# Effect of pressure on the mean nearest-neighbour distance of SnO (Cmce)

Calculations with rev-vdW-DF2, performed in VASP, are used to determine the pressure at which SnO (Cmce) attains a mean nearest-neighbour distance of 2.1570 Å, within 0.0008 Å. Calculations can be carried out only at the following settings: 0, 2, 4 and 6 GPa.

The initial run is made at 6 GPa and gives 2.1451 Å.
At this stage the result was too low. It is known that pressure usually brings the atoms closer together. Accordingly, the search moved to 4 GPa, where the calculated value was 2.1512 Å.
A linear estimate from the last two runs places the target near 2.1 GPa. The closest available setting is 2 GPa, which gives 2.1569 Å.
This satisfies the tolerance. In total the search comprised three runs.